**Crystals that contain nickel: finding a crystal by its density of states near the Fermi level**

Which of these 13 crystals that contain nickel reaches a density of states near the Fermi level of 0.22 states/eV per atom? A miss of up to 0.04 states/eV per atom is allowed. We compute the density of states near the Fermi level of one candidate after another, using PBE in SIESTA.

We start from known values. Earlier calculations give the mean nearest-neighbour distance listed here for each candidate.

```
candidate           mean nearest-neighbour distance (Å)
Ni3Ag (Cmmm)                                     2.6122
NiRuSi2 (P4/mmm)                                 2.4872
InCo2Ni (I4/mmm)                                 2.6286
Al4Ni3Cu2Ir (P3m1)                               2.4273
NiIrSiGe (Pmn2_1)                                2.3915
MnFeNi3Pt3 (P4mm)                                2.5844
LiNiO2 (I4_1/amd)                                1.9271
Ni2SbAs (P-6m2)                                  2.4990
NiCuAuSn (Pmn2_1)                                2.7028
Ni3Pt (P2/m)                                     2.5028
NiPtAs (P4/nmm)                                  2.4587
KFeNiAs2 (I-4m2)                                 2.5571
NiMo (P4/mmm)                                    2.6359
```

We use a rule from earlier results for crystals that contain nickel. A larger mean nearest-neighbour distance usually comes with a higher density of states near the Fermi level. This guides the choice.

The first candidate is Al4Ni3Cu2Ir. Its density of states near the Fermi level comes out at 0.53 states/eV per atom.

A smaller mean nearest-neighbour distance should bring the value down. So we try NiIrSiGe, at 2.3915 Å. The result is 0.21 states/eV per atom.

This is the crystal we were looking for.